Which of the 9 crystals that contain hafnium has a Young's modulus of 157.0 GPa, within 8.0 GPa, is found by calculating candidates in turn with PET-OMat-S in UPET. Earlier calculations give the formation energy for each candidate, as listed below.

```
candidate,structure,formation energy (eV/atom)
Hf3CN2,Cmcm,-1.59
Hf3Ti5N8,P2/m,-1.78
ZrHfTi2Re8,P3m1,-0.31
HfTaNb2N4,P2/m,-1.16
Hf3Zn2Ga3Co,P-6,-0.36
Hf3TiSi8,C222,-0.47
ZrHfSiGe,P2_1/m,-0.80
Hf6TaB7,C2/m,-0.45
HfNbRu4Si4,P4/mmm,-0.55
```

For crystals that contain hafnium, earlier results indicate that the Young's modulus is mostly lower where the formation energy is higher. The choice of candidates follows this trend. The search begins with HfTaNb2N4, which gives 235.6 GPa. Since the value exceeds the target, we move to a higher formation energy and take ZrHfSiGe, whose formation energy is -0.80 eV/atom. The result is 182.1 GPa. A line through the last two points meets the target at a formation energy of about -0.63 eV/atom. HfNbRu4Si4, with -0.55 eV/atom, lies closest and yields 164.4 GPa. This is the crystal that was looked for. The search took three runs.